In this example we wanted to know at which pressure the mean nearest-neighbour distance of Li2Be2TeC (P4mm) reached 2.04 Å, within 0.01 Å. We answered this with PBE calculations in Quantum ESPRESSO 7.5. We could only run calculations at 0, 5, 15 and 20 GPa, so we limited the search to these settings.

As a starting point we chose 20 GPa. The result was 2.01 Å.

At this point the value was too low. We knew that pressure usually brings the atoms closer together, so we chose 5 GPa as the next setting, on the side that this pointed to. It gave 2.10 Å.

A linear estimate from the last two runs put the target near 15.0 GPa. We used 15 GPa, the closest setting we could take, and obtained 2.04 Å.

That result fell within the tolerance of the target, and we ended the search after three runs.